To find a minimum direct gap of 0.9 eV within 0.1 eV among 9 crystals that contain ruthenium, we calculated the candidates one at a time with r2SCAN+rVV10 in VASP 6.6.1. For the structures, we relied on a prior relaxation with PBEsol.

We already have the mean atomic mass for all candidates, as shown here:

```
candidate  structure  mean atomic mass (u)
RuSe2           Pa-3                 86.34
Ru2SiGe         P2_1                 75.71
Ru2Si3         P-4c2                 57.28
RuS2            Pa-3                 55.06
RuGe           P2_13                 86.85
RuTe2           Pa-3                118.76
RuAs2           Pnnm                 83.64
RuSi           P2_13                 64.58
RuP2            Pnnm                 54.34
```

For crystals that contain ruthenium, earlier results point to a rule: a higher mean atomic mass usually means a smaller minimum direct gap. That guides the choice of candidates.

First up is Ru2Si3. Its minimum direct gap comes out at 0.5 eV. Since that is too low, we pick RuP2, whose mean atomic mass is lower at 54.34 u. Its result is 1.2 eV. Too high. We move to a higher mean atomic mass and try RuS2 (55.06 u), which gives 1.0 eV. So this is the crystal we were looking for.